Identification of a crystal with a given ionisation energy among films that contain oxygen

It was to be determined which of 15 films that contain oxygen has an ionisation energy of 6.824 eV within 0.100 eV. Candidates were calculated one after the other using SIESTA 5.4.2 at the vdW-DF2 level. The geometries used were obtained from a preceding relaxation with PBEsol.

The candidates are listed below together with their band gap, taken from earlier calculations.

| candidate | crystal structure | film | band gap (eV) |
|---|---|---|---|
| Ba3In2O6(101) | I4/mmm | 12.4 Å | 0.981 |
| CdSnO3(0001) | R-3 | 15.0 Å | 1.442 |
| CaCdS2O8(010) | Amm2 | 10.4 Å | 3.579 |
| KIO3(010) | P2_1/m | 9.6 Å | 3.309 |
| In2O3(001) | C2/m | 13.2 Å | 0.689 |
| MgSiO3(100) | – | 10 Å, Si at the surface | 3.184 |
| InGaZnO4(11-20) | R3m | 5.0 Å | 1.126 |
| Pb2O3(010) | Cmcm | 5.5 Å | 1.610 |
| Mg2TiSiO6(100) | – | 10 Å, Ti at the surface | 3.031 |
| YTaO4(010) | P2/c | 10.8 Å | 4.099 |
| Sc2O3(0001) | R-3c | 7.1 Å | 4.814 |
| LuVO4(001) | I4_1/a | 11.0 Å | 2.530 |
| ZnCd2HgO4(11-20) | P3m1 | 6.9 Å | 0.810 |
| Mg5ZnO6(100) | C2/m | 12.7 Å | 3.513 |
| In2Ge2O7(110) | C2/m | 15.7 Å | 1.420 |

Since, for films that contain oxygen, a larger band gap has mostly been accompanied by a higher ionisation energy in earlier results, candidates are chosen with this in view. The search was started with ZnCd2HgO4(11-20). Its ionisation energy was found to be 5.925 eV. A result below the target was obtained, so Pb2O3(010) was selected, having a larger band gap of 1.610 eV. The calculation gave 5.554 eV. Contrary to the rule of thumb, the result for Pb2O3(010) departed from the target. The band gap alone is thus insufficient as a guide, and the search was continued. Since the last result was too low, a candidate with a larger band gap was taken. For MgSiO3(100) (3.184 eV), 6.784 eV was obtained. This crystal meets the tolerance and is recorded as the result of the search, which required three runs.